# Search among crystals that contain palladium for a prescribed transverse speed of sound

PET-OMat-S calculations in UPET are used to identify, among 13 crystals that contain palladium, a crystal whose transverse speed of sound equals 2.805 km/s within 0.040 km/s. One candidate is calculated at a time. Values of the volume per atom from earlier calculations are given below for all candidates.

```
candidate	volume per atom (Å³)
Pd4Se3S5 (R3)	18.7
CoNi2Pd (Pmm2)	12.1
MnFeNiPd (Pmm2)	13.1
YAl3NiPd (P6_3/mmc)	16.9
AlNiPdBi (Pmn2_1)	17.4
NiPd2Pt (Pmm2)	14.4
CoPdGe (P4/nmm)	13.9
CaPd4O8 (R-3m)	14.5
Pd5Pt3 (I4/mmm)	15.3
Fe2CoPd (I4/mmm)	12.7
Fe2Ni8PdPt (P2/m)	11.8
V4Pd5Pt3 (C2)	14.5
VPdPt (Fmm2)	14.6
```

Candidates are selected on the basis that, for crystals that contain palladium, earlier results mostly link a larger volume per atom with a lower transverse speed of sound.

The search begins with CoNi2Pd, for which a transverse speed of sound of 2.672 km/s is calculated.

The result lies below the target, and the next candidate is therefore Fe2Ni8PdPt, whose volume per atom is smaller at 11.8 Å³. A value of 2.821 km/s is obtained.

With this value, the target of 2.805 km/s is reached, and this crystal was taken as the answer after two runs.